The question was which of these 14 crystals of space group P2/m has a volume per atom of 20.893 Å³, give or take 0.400 Å³. I ran the candidates one by one with PET-OMat-S in UPET 0.3.1.

The table lists the mean atomic mass of each candidate. These values were known beforehand.

| candidate | mean atomic mass (u) |
|---|---|
| ZrTi2VN4 | 36.7 |
| CoNiIrRuSi8 | 53.0 |
| TaNbC | 95.3 |
| Al2NiCu | 44.1 |
| YScGaInN4 | 46.8 |
| Ge3SeS2 | 60.2 |
| In6CoCu2Ag3 | 99.9 |
| Zr2TiN3 | 45.4 |
| NiCu2Ag | 73.4 |
| Cr2CuS4 | 42.3 |
| Nb3W | 115.6 |
| TaW7 | 183.5 |
| Nb2VRe | 105.7 |
| GeSnPb2Cl8 | 74.1 |

Among crystals of space group P2/m, a higher mean atomic mass mostly goes with a larger volume per atom. That guides the choice here.

The first candidate was GeSnPb2Cl8. Its volume per atom came out at 27.732 Å³. That is too high, so I picked a crystal with a lower mean atomic mass: ZrTi2VN4, at 36.7 u. It gave 10.111 Å³. A linear estimate from the last two results points to a mean atomic mass near 59.6 u. The closest remaining candidate is Ge3SeS2 (60.2 u). The result was 21.032 Å³. That matches 20.893 Å³ within the tolerance. This is the one. It took three runs.